This section describes a search among 11 crystals of space group P-62m for a maximum zone-centre phonon frequency without LO shift of 209.5 cm⁻¹, within a tolerance of 20.0 cm⁻¹. Each candidate was calculated in turn with PET-MAD-S 1.6 as implemented in UPET 0.3.1.

For each candidate, the mean nearest-neighbour distance is already known from earlier calculations, as listed below.

| candidate | mean nearest-neighbour distance (Å) |
|---|---|
| V3Au2TeS6 | 2.373 |
| ZrHf5N6 | 2.256 |
| K5AgTe3 | 3.155 |
| Ca3Ag3AsP2 | 2.785 |
| Ta3V7C6 | 2.206 |
| CaBPF10 | 1.585 |
| NaSrP | 3.013 |
| NbRuC | 2.342 |
| ScIrSb | 2.743 |
| K5AgS3 | 2.883 |
| Na5LiSe6 | 2.695 |

For crystals of space group P-62m, earlier results indicate that the maximum zone-centre phonon frequency without LO shift is mostly lower where the mean nearest-neighbour distance is larger. The choice of candidates follows this trend. The search begins with K5AgS3. Its maximum zone-centre phonon frequency without LO shift is 256.8 cm⁻¹. This is too high, so the next candidate should have a larger mean nearest-neighbour distance. We chose NaSrP, with a mean nearest-neighbour distance of 3.013 Å, which gives 253.8 cm⁻¹. The value lies above the target. A crystal with a larger mean nearest-neighbour distance is therefore next: K5AgTe3, whose mean nearest-neighbour distance is 3.155 Å. It gives 146.3 cm⁻¹. Taken together, the results so far and the rule that guided the search place the wanted crystal at a mean nearest-neighbour distance between 3.013 Å and 3.155 Å. None of the candidates not yet computed falls within this interval, so the search ends here. The closest result was obtained for NaSrP, at 253.8 cm⁻¹.